The task is to find which of 10 crystals that contain arsenic has an elastic constant C33 of 118 GPa, within 5 GPa. We calculate the elastic constant C33 for one candidate at a time with PET-OMAD-S in UPET 0.3.1.

For each candidate, the mean nearest-neighbour distance is known from previous calculations:

```
candidate	structure	mean nearest-neighbour distance (Å)
AlWAsC	P3m1	2.143
Al5As2P3	R3m	2.389
GaIn3Sb2As2	P-4m2	2.654
CuAsS2	P3m1	2.300
SrZn2AsP	P4mm	2.557
NaAsSe2	R3m	2.777
Li2TaAsO6	P4/m	1.960
GaAlAs2	I-42d	2.456
Ga3Sb2As	P3m1	2.548
In5Sb4As	R3m	2.764
```

For crystals that contain arsenic, earlier results suggest that the mean nearest-neighbour distance and the elastic constant C33 move in opposite directions: a larger mean nearest-neighbour distance mostly means a lower elastic constant C33. The choice of candidate follows this rule. The search begins with NaAsSe2. Its elastic constant C33 is 81 GPa. To bring the result up, we choose GaIn3Sb2As2, whose mean nearest-neighbour distance of 2.654 Å is smaller. Its result is 68 GPa. The result for GaIn3Sb2As2 breaks the rule of thumb, a reminder that the mean nearest-neighbour distance is not the only factor. The search continues. Since the result is too low, the next candidate should have a smaller mean nearest-neighbour distance. We take Ga3Sb2As (2.548 Å) and get 116 GPa. Ga3Sb2As, with 116 GPa, meets the target of 118 GPa. That took three runs.